Biaxial strain in the (0001) plane needed to reach a target in-plane stress in Na3Sb (P6_3/mmc)

We look for the biaxial strain in the (0001) plane at which the in-plane stress of Na3Sb (P6_3/mmc) equals 0.861 GPa, allowing a tolerance of 0.090 GPa. The answer comes from calculations with PBEsol in VASP. For this question, results exist at -1.5, -0.75, +0.75 and +1.5 % only.

A first calculation at -1.5 % yields -0.958 GPa. Because more stretching needs more tensile stress, a result that is too low tells us which side to search on. The next run uses -0.75 % and gives -0.461 GPa. A linear estimate from the last two results puts the target near +1.24 %. We run the closest available setting, +1.5 %, and obtain 0.823 GPa. Since this lies within the tolerance, the search is finished.